# Selection of a crystal with a given band gap from crystals of three elements

Using CP2K 2026.2 and PBE+D3, the band gap is calculated for candidates from a set of 13 crystals of three elements, one at a time, until a value within 0.100 eV of 3.004 eV is found. Structures used in these calculations had been relaxed with PBE. Candidates and their known mean atomic mass:

| candidate | structure | mean atomic mass (u) |
|---|---|---|
| Au8SbAs3 | Amm2 | 160.19 |
| CuAgS2 | P2_1/c | 58.88 |
| Cu8SbAs3 | Amm2 | 71.24 |
| Al4As3P | I-42m | 45.46 |
| CdSnO3 | C2/m | 55.82 |
| Ga5Sb4As | Imm2 | 91.06 |
| SiGe3O8 | C2 | 31.16 |
| AlB2As3 | R32 | 45.56 |
| GaInAs2 | C2 | 83.60 |
| GeSn3O8 | P3 | 46.40 |
| ZnSiN2 | P2_1/c | 30.37 |
| Cd3HgO4 | C2/m | 75.23 |
| Al4AsP3 | R3m | 34.47 |

The choice is guided by earlier results for crystals of three elements: in these, the band gap is mostly smaller where the mean atomic mass is higher. For GaInAs2, the first crystal calculated, the band gap comes out as 0.000 eV. The value is too low. ZnSiN2, with its lower mean atomic mass of 30.37 u, is calculated next and yields 2.993 eV. The value lies within the tolerance around the target of 3.004 eV, so this crystal is the one sought.